A hunt through crystals that contain iron for a target net spin moment per atom

The search is for one of 10 crystals that contain iron with a net spin moment per atom of 0.243 μB, give or take 0.050 μB. Each candidate is calculated in turn with TPSS in VASP 6.6.1. The structures themselves were not relaxed in these calculations. That step had been done earlier with PBEsol.

The table below collects the density of states near the Fermi level of each candidate, taken from earlier calculations.

```
candidate   structure  DOS within 0.2 eV of the Fermi level (states/eV per atom)
FeCoNiPt         Pmmm                                                        0.6
MnFeNi6        P4/mmm                                                        0.7
La2AlFeO6         R-3                                                        0.5
ZrFeH2           Cmmm                                                        0.6
LaFeO3           Imma                                                        0.5
FeRuBi2O6        C2/m                                                        0.5
FeHO2          Pmn2_1                                                        0.2
CrAl2FeGe2      P-4m2                                                        0.4
Fe3RuSn4           R3                                                        0.8
MnFePdPt         Pmmm                                                        1.0
```

Previous results give us a rule of thumb for crystals that contain iron. When their density of states near the Fermi level is higher, their net spin moment per atom is mostly larger too, and this guides the choice.

The search begins with Fe3RuSn4, giving 0.578 μB.

The result is above the target, so we turn to a crystal with a lower density of states near the Fermi level, namely MnFeNi6 (0.7 states/eV per atom), which gives 1.236 μB.

MnFeNi6 breaks the rule of thumb. Its result lies further from the target, which shows that the density of states near the Fermi level alone does not decide the outcome. To bring the value down, we go to a crystal with a lower density of states near the Fermi level: CrAl2FeGe2, at 0.4 states/eV per atom. This gives 0.482 μB.

The value lies above the target. A crystal with a lower density of states near the Fermi level should help, so FeHO2 (0.2 states/eV per atom) is next, giving 0.250 μB.

This is the crystal we were looking for.